The task is to find the pressure that puts the lattice parameter c of TaSe5 (Cmcm) at 12.432 Å, with a tolerance of 0.030 Å. We calculate with r2SCAN+D3(BJ), using the unnamed code. The available settings are 0, 1.5, 3 and 4.5 GPa. There are no runs at any other setting.

Starting point: 0 GPa, which gives 12.544 Å.

The value so far is too high. Since pressure usually shortens the lattice parameters, the next setting to try is 1.5 GPa, on the side that this points to. It gives 12.423 Å. That meets the target of 12.432 Å within the tolerance, which ends the search.